## Dependence of the formation energy of WO3 (P4/nmm) on share of O replaced by S

The aim was to find the share of O replaced by S at which the formation energy of WO3 (P4/nmm) reached -0.45 eV/atom, within 0.10 eV/atom. This was determined by calculations with r2SCAN in the unnamed plane-wave code. Runs were possible only at the following settings: 0, 16.7, 50, 83.3 and 100 %.

The search began at 16.7 %, where the result was -1.93 eV/atom. The result fell short of the target. With only one run, the direction of change was not yet known, so a further run was made at 0 %, which gave -2.30 eV/atom.

The last two results, joined by a straight line, pointed to roughly 84 %. Since 83.3 % was the nearest available setting, the run was made there, giving -0.51 eV/atom. This value satisfied the tolerance set for the target, and the search finished after three runs in total.